This page tracks a search through 10 crystals that contain germanium for a mean nearest-neighbour distance of 2.625 Å within 0.040 Å, with each candidate calculated separately in UPET at the PET-OMat-S level. Each candidate's mean atomic mass is known in advance, as shown in the following table.

| candidate | structure | mean atomic mass (u) |
|---|---|---|
| GeO2 | P1 | 35 |
| Si3Ge2 | R-3m | 46 |
| LaRh2Ge2 | I4/mmm | 98 |
| V12Si2GeSn | Fm-3 | 54 |
| GePb2 | I-4m2 | 162 |
| EuPd2Ge2 | P4/nmm | 102 |
| In2GeTe2S2 | Imm2 | 89 |
| Pt8Si3Ge | Pm | 143 |
| GeSnPb2Cl8 | P2/m | 74 |
| CaGeN2 | R-3m | 35 |

Among crystals that contain germanium, a higher mean atomic mass has mostly gone together with a larger mean nearest-neighbour distance in earlier results. We use this to choose the next candidate.

The search begins with EuPd2Ge2, at 2.681 Å.

That is too high, so a crystal with a lower mean atomic mass is next: In2GeTe2S2, whose mean atomic mass is 89 u. It gives 2.600 Å.

Since the result agrees with the target value, 2.625 Å, within the tolerance, this is the crystal we wanted.